Matching a required band gap among crystals that contain zirconium

Which of 8 crystals that contain zirconium has a band gap of 0.60 eV, within 0.03 eV? The band gap is calculated with rVV10 in the unnamed plane-wave code, one candidate at a time.

The table gives the mean nearest-neighbour distance of the candidates, known from earlier calculations.

| candidate | mean nearest-neighbour distance (Å) |
|---|---|
| Zr3WTe8 (P-6m2) | 2.91 |
| ZrPt3S8 (P-3m1) | 2.45 |
| Zr3HfS8 (P-3m1) | 2.58 |
| Zr2Te3Se (P-3m1) | 2.85 |
| Zr4Te7Se (P3m1) | 2.92 |
| PbZrO3 (P4mm) | 2.17 |
| Zr3Se5S (R3) | 2.66 |
| ZrHfSe2S2 (P3m1) | 2.62 |

Earlier results for crystals that contain zirconium show that those with a larger mean nearest-neighbour distance mostly have a smaller band gap. This guides the choice among the candidates.

The calculation for Zr4Te7Se comes first and yields 0.00 eV. Too low, so the search moves to a smaller mean nearest-neighbour distance. The choice is Zr3Se5S, with 2.66 Å, which gives 0.33 eV. A straight line through the two latest results gives about 2.45 Å for the mean nearest-neighbour distance. The nearest candidate left, ZrPt3S8 at 2.45 Å, gives 0.58 eV. The result lies within the tolerance, so this crystal is the one sought. The search took three runs.